I looked for a crystal among 13 lanthanum-doped crystals with a change in volume per atom of 2.07 % within 0.20 %, calculating one candidate at a time with PBEsol in the unnamed code. Previous calculations provide the distance to the site's neighbours for all candidates, as follows:

```
candidate    crystal structure                                                               defect  mean distance to neighbours (Å)
YSi2                  I4_1/amd                                           La-doped, cell of 30 atoms                           3.1062
TaIrO4                  Pmn2_1                                           La-doped, cell of 24 atoms                           2.3468
ZrO2                    rutile                                           La-doped, cell of 24 atoms                           2.3323
ThIr2              cubic Laves                                           La-doped, cell of 24 atoms                           3.1972
ScTaO4                    Pnc2                                           La-doped, cell of 24 atoms                           2.3513
ZrSiC2                  P6_3mc                                           La-doped, cell of 32 atoms                           2.3394
BaMg2Zn2Si3              P-4m2                                           La-doped, cell of 32 atoms                           3.3604
ThPtSn            half-Heusler                                           La-doped, cell of 24 atoms                           2.9897
HfTi2VO8                    P2                                           La-doped, cell of 48 atoms                           2.3585
MgZnO2                    P3m1                                           La-doped, cell of 36 atoms                           2.2578
BaMoO3        cubic perovskite                                           La-doped, cell of 40 atoms                           2.7671
ThTc2Si2                I4/mmm  La-doped, +1.6% biaxial strain in the (001) plane, cell of 25 atoms                           3.2883
Pa3Sb4                   I-43d                                           La-doped, cell of 28 atoms                           3.2014
```

The choice of candidates rests on earlier results for lanthanum-doped crystals: those with a larger distance to the site's neighbours mostly have a smaller change in volume per atom. For La-doped ZrO2, the first candidate, the result is 4.43 %. The result is above the target, so I took La-doped ThPtSn, with a larger distance to the site's neighbours of 2.9897 Å. It gives 0.16 %. A straight line through the last two results puts the target at a distance to the site's neighbours of about 2.6956 Å. Of those left, La-doped BaMoO3 comes nearest (2.7671 Å), and it gives -0.39 %. Contrary to expectation from distance to the site's neighbours, the result for La-doped BaMoO3 lies further from the target. The search continues with another candidate. Since the value is too low, the next choice is La-doped ZrSiC2, whose distance to the site's neighbours is smaller at 2.3394 Å. The result is 1.97 %. This is the crystal I was looking for, so the search ends here.